# A numerical search through crystals of two elements for a wanted band gap

The question is which of 17 crystals of two elements has a band gap of 1.7 eV, within 0.2 eV. I calculate the band gap for one candidate at a time with r2SCANh in VASP 6.6.1. The geometries had been relaxed with r2SCAN before I ran these calculations. The candidates and their known mean atomic masses:

```
candidate    structure  mean atomic mass (u)
Ga3Ru         P4_2/mnm                    78
GaN           P4_2/mnm                    42
Au2Pb         I4_1/amd                   200
AlN           wurtzite                    20
ZnS        zinc blende                    49
Au2Ge         I4_1/amd                   156
CrSi2           P6_222                    36
SiGe7           Pmn2_1                    67
HgSe       zinc blende                   140
BeO          rock salt                    13
CdSe          wurtzite                    96
CdS        zinc blende                    72
Mg3Sb2           P-3m1                    63
SiGe       zinc blende                    50
Mg3As2           P-3m1                    45
HfO2            Pca2_1                    70
HfO2          fluorite                    70
```

Earlier results for crystals of two elements show that those with a higher mean atomic mass mostly have a smaller band gap. I use this to guide the choice of the next candidate. My first calculation is for Au2Ge. It gives 0.0 eV. Since the result falls short of the target, I choose HgSe, with a lower mean atomic mass of 140 u. It yields 0.0 eV. The last value is too low. I continue with CdSe, whose mean atomic mass of 96 u is lower, and get 1.6 eV. This is the crystal sought. The search is complete.